The task was to find a crystal with a formation energy of -1.376 eV/atom, within 0.070 eV/atom, among 12 crystals that contain chromium. Calculations used PBE in VASP, one crystal after another.

The table shows the mean nearest-neighbour distance of the candidates, as found in earlier calculations.

```
candidate      structure  mean nearest-neighbour distance (Å)
VCr3Te6              R-3                                2.735
Cr2PbAs2H2O10       C2/m                                1.632
CrSbO3               R32                                2.087
Ti3CrFe4S8         P-3m1                                2.425
CrWO6             P4/mmm                                1.851
CrP            NiAs type                                2.324
KGdCr2O6          P4/mmm                                2.045
Cr2Se3               R-3                                2.525
TiCrCN            P4/mmm                                2.080
KYCr2O6            P-6m2                                2.061
NaCrS2              R-3m                                2.540
SrCaCr2Bi4          P4mm                                3.119
```

Earlier results for crystals that contain chromium showed a pattern. Those with a larger mean nearest-neighbour distance mostly had a higher formation energy. This guided the choice.

Cr2Se3 was calculated first. The formation energy was -0.525 eV/atom.

Too high. The next candidate needed a smaller mean nearest-neighbour distance. KGdCr2O6 had 2.045 Å and gave -2.256 eV/atom.

A linear estimate placed the target at a mean nearest-neighbour distance of about 2.289 Å. Among the remaining crystals, CrP was closest at 2.324 Å. It came out at -0.518 eV/atom.

We drew a straight line through the last two results. It reached the target at a mean nearest-neighbour distance of about 2.186 Å. The closest remaining candidate was CrSbO3 (2.087 Å). It gave -1.395 eV/atom.

That was within the tolerance, so this crystal was the one sought. No more crystals were tried.